The aim is to find the strain along [100] under uniaxial stress at which the band gap of AlGaIn4P6 (Cm) reaches 1.003 eV, within 0.004 eV. Calculations with PBEsol in Quantum ESPRESSO answer this. Calculations could be carried out at -3, -1.5, 0, +1.5 and +3 % and at no other settings.

We begin at +3 %. The result is 0.836 eV. Since the first setting lies at one end of the range, a result that is too low leaves only one side open. The search moves to 0 %. This run gives 0.955 eV. By a linear estimate, the target lies at roughly -1.2 %. The run is made at -1.5 %, the nearest available setting. It returns 0.995 eV. The last step went the right way but not far enough. The next run is at -3 %, further on. It gives 1.005 eV. The result is within the tolerance. No further runs are needed. By interpolation, the setting for exactly 1.003 eV is about -2.70 %.

The runs described above are summarised here in the order in which they were performed.

| strain (%) | band gap (eV) |
|---|---|
| 3 | 0.836 |
| 0 | 0.955 |
| -1.5 | 0.995 |
| -3 | 1.005 |